We have been working through 9 crystals that contain titanium to find one with a formation energy of -0.7547 eV/atom, within 0.1000 eV/atom, by calculating the formation energy of each candidate in turn with SevenNet-0 in SevenNet.

For each of the candidates, the mean nearest-neighbour distance is available from previous calculations, as shown below.

| candidate | mean nearest-neighbour distance (Å) |
|---|---|
| Ti2N (I4_1/amd) | 2.0498 |
| SrTi2SnO6 (P4/mmm) | 2.1330 |
| Ti4NiPt3Ge4 (P-43m) | 2.5075 |
| HfTiPb2O6 (I4mm) | 2.0669 |
| Ti2AlRuO6 (R3) | 1.9408 |
| Ti2NbAlC2 (P3m1) | 2.2601 |
| BaSrHfTiO6 (Pmm2) | 2.1321 |
| Zr3TiO8 (Pmm2) | 2.0137 |
| Zr2HfTiSe8 (P-4m2) | 2.7323 |

Since earlier work on crystals that contain titanium found that a larger mean nearest-neighbour distance usually accompanies a higher formation energy, the candidates were chosen with this in mind.

Our starting point was BaSrHfTiO6, for which the calculation gave -3.2780 eV/atom. The result was too low. We therefore chose a candidate with a larger mean nearest-neighbour distance, Ti4NiPt3Ge4 with 2.5075 Å, and obtained -0.8369 eV/atom. With this result the sought crystal had been found, and no further candidates were examined.